For La2Al3Ga3Pd4 (P6/mmm), we look for the biaxial strain in the (10-10) plane that gives a volume per atom of 19.176 Å³ within 0.030 Å³, using PBE calculations in SIESTA 5.4.2. The setup permits runs at -1, 0, +1 and +2 %. No intermediate or further settings enter the calculation.

We start at 0 % and obtain 18.960 Å³. So far the value is too low. We know that stretching a crystal usually gives it more volume. The next run therefore uses +2 % and returns 19.438 Å³.

Drawing a straight line through the last two results, we expect the target at about +0.9 %. The run at +1 %, the nearest setting, yields 19.195 Å³. The result meets the target of 19.176 Å³ within the tolerance, so the search stops here.